Finding the biaxial strain in the (0001) plane that gives GeSb2Te2Se2 (R-3m) a target in-plane stress

We want to find the biaxial strain in the (0001) plane at which GeSb2Te2Se2 (R-3m) has an in-plane stress of 1.23 GPa, to within 0.20 GPa, using r2SCAN in VASP. The settings open to us are -3, -1.5, +1.5 and +3 %, and no runs are possible in between.

Starting from -1.5 %, the result is -1.00 GPa.

Our current value is too low. Physics points the way here: more stretching needs more tensile stress. Following that, we moved to +1.5 % and obtained 1.19 GPa.

This meets the tolerance, and the search is finished.